### Searching films that contain oxygen for a wanted electron affinity

To find which of 16 films that contain oxygen comes within 0.2 eV of an electron affinity of 2.9 eV, I ran HSE06@PBE in GPAW for one candidate at a time. The crystal structures had been relaxed with r2SCAN before these calculations.

Earlier calculations already give the band gap of every candidate. They are listed below.

| candidate | crystal structure | film | band gap (eV) |
|---|---|---|---|
| Y2HfO5(001) | Cmcm | 16.1 Å | 4.523 |
| NaNO2(010) | Imm2 | 8.1 Å | 3.737 |
| SrSO3(010) | P2_1/m | 5.3 Å | 5.445 |
| Au2O3(010) | Fdd2 | 12.8 Å | 1.281 |
| BSbO4(100) | I-4 | 4.8 Å | 5.381 |
| Si2N2O(010) | Cmc2_1 | 8.3 Å | 4.505 |
| SnO2(001) | Fd-3m | 8.9 Å | 2.665 |
| LiNbO3(11-20) | R3c | 7.7 Å | 4.812 |
| CsRbO2(100) | Imm2 | 4.2 Å | 2.369 |
| In2O3(100) | C2/m | 17.4 Å | 2.106 |
| NaSbO2(001) | C2/c | 4.4 Å | 3.670 |
| HfO2(001) | P4_2/mnm | 9.6 Å | 5.518 |
| LuOF(0001) | R-3m | 6.2 Å | 6.068 |
| Al2Ge2O7(001) | C2/c | 4.6 Å | 5.145 |
| CdHClO(11-20) | P6_3mc | 3.7 Å | 5.053 |
| HfGeO4(100) | Cmmm | 9.7 Å | 2.434 |

The choice of candidates rests on earlier results for films that contain oxygen: those with a larger band gap mostly have a smaller electron affinity.

For SnO2(001), the first candidate, the result is 4.9 eV.

Too high. I moved to a larger band gap with Si2N2O(010) (4.505 eV), which gives 2.9 eV.

This crystal is the one being sought, so the search ends after two runs.